## A prescribed band gap for SiP2O7 (P6_3/m) and the biaxial strain in the (0001) plane required to reach it

The biaxial strain in the (0001) plane at which the band gap of SiP2O7 (P6_3/m) attains 5.92 eV, to within 0.01 eV, is to be determined. For this purpose, calculations are carried out with PBEsol using VASP. The settings open to calculation are restricted to -1, 0, +1 and +2 %.

At 0 %, the first run yields 6.00 eV.

The result lies above the target, and one run does not indicate the direction of change. A second run is therefore made at −1 %, giving 6.07 eV.

A linear estimate from the last two runs places the target at about +1.1 %. The run is therefore made at +1 %, the nearest available setting, and yields 5.92 eV.

The search therefore ends at +1 %, whose value of 5.92 eV satisfies the target of 5.92 eV.